At what strain along [1-100] under uniaxial stress does WS2 (P6_3/mmc) arrive at a minimum direct gap of 1.74 eV, give or take 0.01 eV? The search below answers this with optB88-vdW calculations in SIESTA 5.4.2. The structures themselves were not optimized in this step but had already been relaxed with r2SCAN+D3(BJ). Because runs can only be performed at -1, 0, +1 and +2 %, the question comes down to choosing among these settings.

A first calculation at 0 % yields 1.79 eV. That is too high, but a single run does not reveal which way to go, so a second run follows at -1 %. It gives 1.84 eV. A straight line through the last two runs reaches the target at about +1.0 %. The nearest available setting is +1 %, which gives 1.74 eV. This is within the tolerance of the target value, so no further runs are needed.